Which biaxial strain in its plane brings the minimum direct gap of ZrHfSnS6 (single layer) to 1.01 eV? We accept results within 0.01 eV. Each run is done with CP2K 2026.2 at the PBE level. Runs can be done at -1.2, 0, +1.2 and +2.4 % and nowhere else. Any answer has to come from one of these settings.

Run 1 is at 0 % and gives 1.11 eV.

This is too high. One run does not show which way to go, so we try -1.2 % next. It gives 1.20 eV.

A straight line through the last two points hits the target near +1.3 %. Running at +1.2 %, the closest setting, gives 1.01 eV.

This value is close enough to the target of 1.01 eV. The search took three runs.